# ReMoTe2S2 (P3m1): biaxial strain in the (0001) plane required for a given mean nearest-neighbour distance

The aim was to find the biaxial strain in the (0001) plane at which the mean nearest-neighbour distance of ReMoTe2S2 (P3m1) reached 2.4993 Å, within 0.0007 Å. This was determined by calculations with PBE+D3(BJ) in VASP. At no setting other than -2, -1, 0, +1 and +2 % was a run possible.

Starting at 0 %, the calculation returned 2.5056 Å. -1 % was tried next and gave 2.5020 Å. It had been chosen because the value was too high and because stretching a crystal usually moves its atoms apart. A straight line through the last two runs reached the target at about -1.7 %. The nearest available setting, -2 %, gave 2.4991 Å. The target of 2.4993 Å was thereby met within the tolerance, and the search ended after three runs.